## Searching crystals of space group Pmm2 for a wanted formation energy

Which of these 15 crystals of space group Pmm2 has a formation energy of -2.0445 eV/atom, within 0.1000 eV/atom? We calculate the formation energy for one candidate at a time, using MACE-MPA-0 in MACE 0.3.16. Earlier calculations give us the mean nearest-neighbour distance of every candidate, listed here:

| candidate | mean nearest-neighbour distance (Å) |
|---|---|
| CsScSO | 2.39 |
| Sr2ZrNbO6 | 2.19 |
| AlIn3P4 | 2.49 |
| HfNbPb2O6 | 2.12 |
| Zn3Ni3Sn2 | 2.56 |
| ZrTi3Si4 | 2.61 |
| TiSi2Ge4SnO16 | 1.85 |
| TaVN2 | 2.14 |
| Sr2ZrSnO6 | 2.20 |
| Ca2CdGeO5 | 2.00 |
| CsRb5Au2Ge8 | 2.94 |
| Ag12Sn3Sb | 2.99 |
| In3Ag3Sb2 | 2.84 |
| Zr2HfGeSe8 | 2.60 |
| Sc6AlGaN8 | 2.18 |

To choose well, we use what earlier results show for crystals of space group Pmm2, namely that a larger mean nearest-neighbour distance mostly comes with a higher formation energy.

We begin with Ag12Sn3Sb, and the result is -0.0152 eV/atom.

Too high. So we look for a smaller mean nearest-neighbour distance and choose CsScSO, at 2.39 Å. Its result is -2.0215 eV/atom.

This is the one we were after, with the target of -2.0445 eV/atom met, and the search ends after two runs.